**Biaxial strain in the (001) plane needed for a chosen strain normal to the plane in AlAs (zinc blende)**

Target: a strain normal to the plane of 1.4 % for AlAs (zinc blende), within 0.2 %. I vary the biaxial strain in the (001) plane and calculate with PBEsol, using GPAW. I can only run the calculation at -1.5, -0.75, +0.75 and +1.5 %.

I begin with −0.75 % and get 0.8 %. The value so far is too low. Since a crystal that is stretched in a plane usually gets thinner across it, I moved to −1.5 %, which gave 1.5 %. This result is within the tolerance, so no further runs are needed. An interpolation between runs puts 1.4 % at about −1.393 %.